## Screening crystals that contain oxygen for a prescribed minimum direct gap

A crystal with a minimum direct gap of 3.03 eV within 0.10 eV is sought among 11 crystals that contain oxygen. The calculations, performed one candidate at a time, employ B3PW91 in VASP. Structural relaxation preceded the present calculations and was carried out with r2SCAN. For every candidate, the mean atomic mass is available beforehand and is summarized in the table.

| candidate | structure | mean atomic mass (u) |
|---|---|---|
| LiInO2 | I4_1/amd | 38.44 |
| Zr2SiGeO8 | I-4m2 | 34.26 |
| CuAgBi2O4 | P-6m2 | 81.67 |
| Y2CuAgO4 | P-6m2 | 51.65 |
| Sc2CuAgO4 | P-6m2 | 40.67 |
| SiGeSn2O8 | I-4m2 | 38.84 |
| Al2CuAgO4 | P-6m2 | 36.17 |
| La4TeSO4 | Cmmm | 77.93 |
| Sr2SiO4 | I4/mmm | 38.19 |
| TiO2 | Pbca | 26.62 |
| LiScO2 | I4_1/amd | 20.97 |

For crystals that contain oxygen, prior data suggest that the mean atomic mass and the minimum direct gap move in opposite directions: a higher mean atomic mass mostly coincides with a smaller minimum direct gap. This relation is used to guide the search.

We begin with Al2CuAgO4, for which the minimum direct gap comes out as 3.97 eV.

The value lies above the target. The next candidate, Y2CuAgO4, has a higher mean atomic mass of 51.65 u and gives 4.41 eV.

Contrary to the rule of thumb, Y2CuAgO4 moved the result away from the target. Evidently the mean atomic mass does not account for everything, and the search goes on. With the result too high, La4TeSO4 is selected for its higher mean atomic mass (77.93 u). Its calculated value is 3.81 eV.

The result being too high, the search proceeds to CuAgBi2O4, whose mean atomic mass of 81.67 u is higher. It returns 3.01 eV.

This crystal is therefore the one sought, and the search ends after four runs.